**Finding the pressure at which ScAuCl4 (C2/m) reaches a given mean nearest-neighbour distance**

For ScAuCl4 (C2/m), the mean nearest-neighbour distance depends on the pressure. Using PET-MAD-S 1.6+D3(BJ) in UPET, we search for the pressure that gives 2.5223 Å, within 0.0020 Å. Consider only 0, 1.5, 3 and 6 GPa, since runs at any other setting are not possible here.

We begin at 6 GPa and obtain 2.4905 Å. With the value too low, the next setting is chosen on the side indicated by the fact that pressure usually brings the atoms closer together. This is 1.5 GPa, and the result is 2.5135 Å. From the last two runs, a linear estimate gives −0.2 GPa. The run at the nearest setting, 0 GPa, yields 2.5210 Å. This meets the target of 2.5223 Å within the tolerance. The search ends after three runs.